Among 9 crystals that contain sulfur, I looked for an effective hole mass of 0.827 mₑ to within 0.010 mₑ, calculating one candidate at a time with PBEsol in PySCF. Before these calculations, I had relaxed the crystal structures with PBE+D3(BJ). I started from earlier calculations, which provide the band gap of every candidate, as listed below.

\begin{tabular}{lr}
\hline
candidate & band gap (eV) \\
\hline
W3MoS8 (P-6m2) & 0.79 \\
W3MoTe3Se4S (Pm) & 0.59 \\
MoS2 (P6\_3/mmc) & 0.74 \\
W3MoTe2Se4S2 (Pm) & 0.57 \\
PtSnS4 (P2/m) & 0.63 \\
W3MoTeSe4S3 (Pm) & 0.64 \\
W2Mo2SeS7 (P3m1) & 0.60 \\
W3MoSe4S4 (P3m1) & 0.70 \\
PtSn2S6 (P-3m1) & 0.49 \\
\hline
\end{tabular}

Earlier results for crystals that contain sulfur show that those with a larger band gap mostly have a smaller effective hole mass, and I used this to guide my choice. First up is PtSn2S6, with an effective hole mass of 1.576 mₑ. Since the value is too high, I chose MoS2, with a band gap of 0.74 eV, which is larger. The result is 0.683 mₑ. A linear estimate points to a band gap of roughly 0.70 eV. Among the remaining crystals, W3MoSe4S4 is closest at 0.70 eV, and its result is 0.739 mₑ. Drawing a straight line through the last two results, I expect the target near a band gap of 0.64 eV. The closest candidate left is W3MoTeSe4S3, at 0.64 eV, which gives 0.826 mₑ. That meets the target of 0.827 mₑ, so this crystal is the one.